Here we search 9 crystals that contain germanium for an effective electron mass of 0.68 mₑ, allowing 0.04 mₑ either way. Every calculation is a PBEsol+U run in SIESTA, made for one candidate before moving on. The crystal structures had been relaxed beforehand with PBEsol.

The following table lists the band gap of the candidates, as found in earlier calculations.

```
candidate           band gap (eV)
ZrGeO4 (P-4m2)               0.95
Ti3GeO8 (P2)                 2.42
Si3GeO8 (C2)                 4.78
Si3GeO8 (P2)                 4.12
Hf2SiGeO8 (I-4m2)            4.77
TiGe2SnO6 (P4mm)             1.03
GeSn3O8 (P2)                 1.02
Zr3GeO8 (P-43m)              3.98
HfTiGe2O6 (P4/mmm)           1.14
```

Earlier results for crystals that contain germanium show that those with a larger band gap mostly have a larger effective electron mass. We use this to guide the choice.

The search opens with Hf2SiGeO8, which gives 0.56 mₑ. Too low, so a larger band gap is wanted. We take Si3GeO8 (C2) (4.78 eV), which yields 0.69 mₑ. With this result we have found the crystal sought, and the search ends.